Using AM05 in SIESTA 5.4.2, we determined the pressure required for the lattice parameter a of LaTi2SbO6 (Cm) to equal 5.62 Å within 0.01 Å. Runs are available at 0, 4, 8 and 16 GPa and at no other settings.

We began at 4 GPa, which yielded 5.66 Å.

It is known that pressure usually shortens the lattice parameters. With the current value too high, the search moved to 8 GPa, where the result was 5.64 Å.

As the shift was in the right sense but too small, the search continued to 16 GPa, where the value was 5.59 Å.

No setting met the tolerance. The target of 5.62 Å lies between the results for 8 GPa and 16 GPa, which are neighbouring settings, but neither result is close enough. The nearer of the two is 8 GPa, with 5.64 Å, and linear interpolation between them places the target at about 11.2 GPa.